# Looking through crystals of the WC type for a set value of maximum zone-centre phonon frequency without LO shift

Which of these 10 crystals of the WC type comes to a maximum zone-centre phonon frequency without LO shift of 250 cm⁻¹ within 3 cm⁻¹? Candidates are taken one at a time, with EAM calculations in LAMMPS 22 Jul 2025. From earlier work, the mean nearest-neighbour distance of each candidate is as follows.

```
candidate  mean nearest-neighbour distance (Å)
CoPd                                    2.6412
AgPd                                    2.7946
CoAg                                    2.7188
FePd                                    2.6577
CoPt                                    2.5741
CuAg                                    2.7377
AgPt                                    2.7340
TaCu                                    2.6972
NiAg                                    2.7272
NiPd                                    2.6536
```

For crystals of the WC type, earlier data show a lower maximum zone-centre phonon frequency without LO shift mostly accompanying a larger mean nearest-neighbour distance. That trend informs which candidate comes next.

1. We begin with CoPt. Its maximum zone-centre phonon frequency without LO shift is calculated as 269 cm⁻¹.
2. Too high. Moving to a larger mean nearest-neighbour distance, we try CoPd (2.6412 Å), which gives 262 cm⁻¹.
3. By a linear estimate the target sits at a mean nearest-neighbour distance of about 2.7562 Å, so the next candidate is CuAg, with 2.7377 Å, the nearest of those left. Result: 213 cm⁻¹.
4. Linear estimate from the last two results: a mean nearest-neighbour distance of about 2.6648 Å. The closest remaining candidate is FePd, at 2.6577 Å, which gives 240 cm⁻¹.
5. The last two results, joined by a straight line, point to a mean nearest-neighbour distance of about 2.6281 Å. Running NiPd (2.6536 Å), the nearest remaining, gives 248 cm⁻¹.

That matches the target of 250 cm⁻¹. Search closed after five runs.